The question for GaCuSiO4 (Cc) is this: at which biaxial strain in the (001) plane does its effective hole mass come to 2.80 mₑ, within 0.06 mₑ? Calculations with PBE in CP2K 2026.2 will tell us. Here the choice is limited: a run can be performed at -1.5, 0, +1.5 and +3 %, and at no other setting.

The first run, at +1.5 %, gives 2.95 mₑ.

That lies above the target. With only one run we do not yet know which way to move, so we add a run at +3 %, which yields 2.79 mₑ.

Since this is within the tolerance of the target, the search ends at this point.